# Screening crystals that contain rubidium for a target elastic constant C11

Among 13 crystals that contain rubidium, one with an elastic constant C11 of 41.9 GPa ± 1.0 GPa is sought. Each candidate is calculated in turn, using PBE in VASP.

Earlier calculations give the following values of volume per atom for the candidates.

| candidate | structure | volume per atom (Å³) |
|---|---|---|
| Rb3K3Cu2O2 | P-4m2 | 33.3 |
| Rb2Mg2BiSb | P4mm | 35.9 |
| Rb2PtSi2 | P-3m1 | 41.9 |
| Rb2SnF6 | P-3m1 | 18.2 |
| CsRbSnI6 | F-43m | 47.6 |
| Rb2CrAgF6 | Fm-3m | 16.8 |
| CsRbCl2O6 | R3m | 21.0 |
| Cs2Rb2PCl | R-3m | 48.5 |
| Rb2Na2PBr | P4mm | 34.0 |
| Rb3BrCl2 | P-6m2 | 39.4 |
| CsRbAu2 | P4/mmm | 39.3 |
| RbPbI3 | cubic perovskite | 52.1 |
| RbI | CsCl type | 45.2 |

For crystals that contain rubidium, earlier results indicate that elastic constants C11 mostly fall as volumes per atom rise. Candidates are chosen accordingly.

1. Rb3K3Cu2O2 is calculated first: 33.3 GPa.
2. That is too low. Next comes a crystal with a smaller volume per atom: CsRbCl2O6, at 21.0 Å³. It gives 27.5 GPa.
3. CsRbCl2O6 moves the value away from the target. The rule of thumb fails here, and volume per atom is not the only factor. The search continues. Since the value falls short of the target, Rb2CrAgF6 follows, with a smaller volume per atom (16.8 Å³) and a result of 67.3 GPa.
4. Linear estimate: target at volume per atom ≈ 19.5 Å³. The closest remaining candidate, Rb2SnF6 at 18.2 Å³, gives 41.3 GPa.

This crystal matches the target of 41.9 GPa. The search ends after four runs.